Using EAM in LAMMPS 22 Jul 2025, we search for the biaxial strain in the (0001) plane at which the maximum zone-centre phonon frequency without LO shift of Ru (hcp) equals 328 cm⁻¹ to within 1 cm⁻¹. The calculations, however, can be carried out only at 0, +0.75, +1.5 and +2.25 %, so any answer has to come from among these settings.

Our first run is made at 0 % and returns 318 cm⁻¹. The first run was made at one end of the range of settings, and its value came out too low. Only settings on one side of it are left to try, so we turn next to +1.5 %, which gives 339 cm⁻¹. If we draw a straight line through the last two results, it meets the target at roughly +0.71 %. We therefore run at +0.75 %, the closest setting available, and obtain 328 cm⁻¹. The result therefore lies close enough to the target of 328 cm⁻¹, and we stop after three runs.